The aim was to find the biaxial strain in the (0001) plane at which the volume per atom of Ca3Ag3As2P (P-6) reached 20.84 Å³, within 0.06 Å³. Calculations with r2SCAN+D3(BJ)-ATM in the unnamed code were used to answer this. Calculations could be carried out only at -2.4, -1.2, 0, +1.2 and +2.4 %.

At 0 %, the first run gave 20.54 Å³.
At this point the result was too low. It is known that stretching a crystal usually gives it more volume. The search therefore moved to +2.4 %, which gave 21.18 Å³.
A linear estimate from the last two runs put the target at about +1.1 %, so the next run was made at the nearest available setting, +1.2 %. It gave 20.86 Å³.
With the result within the tolerance around the target of 20.84 Å³, the search was complete after three runs.

Each run from the steps above appears in the table below, listed in the order of execution.

```
strain (%)  volume per atom (Å³)
0                          20.54
2.4                        21.18
1.2                        20.86
```